The aim of this part of the work was to locate the strain along [11-20] under uniaxial stress for which the band gap of ZnS (wurtzite) equals 1.998 eV within a tolerance of 0.005 eV. The calculations were carried out with LDA in Quantum ESPRESSO 7.5. The geometries underlying these results were relaxed with PBEsol in a preceding step. Since runs are possible only at -3, -2, -1 and 0 %, the answer is restricted to these values.

Starting at 0 %, we obtain 2.024 eV. With the first run at the edge of the range giving too high a value, the search could continue in one direction only, and the run at -2 % then gave 1.959 eV. From a linear estimate through the previous two runs, the target should lie at about -0.8 %. The closest setting that can be used is -1 %, and it gives 1.995 eV. This value lies within the tolerance, so the search was complete after three runs.

All calculations referred to in the preceding paragraphs are gathered in the table below, listed chronologically.

```
strain (%)  band gap (eV)
0                   2.024
-2                  1.959
-1                  1.995
```